### Finding the biaxial strain in the (001) plane that gives MgInNi2 (Heusler) the wanted density

At which biaxial strain in the (001) plane does MgInNi2 (Heusler) have a density of 7.56 g/cm³? We accept a deviation of 0.01 g/cm³. The calculations use AM05 in VASP 6.6.1. Pick the setting from this list: -1.5, -0.75, 0, +0.75 and +1.5 %. Other values cannot be run.

Run 1 is at 0 %. We get 7.51 g/cm³. The current value is too low. Because stretching a crystal usually lowers its density, the next setting is −1.5 %. This run gives 7.56 g/cm³. That meets the target of 7.56 g/cm³. No more runs are needed.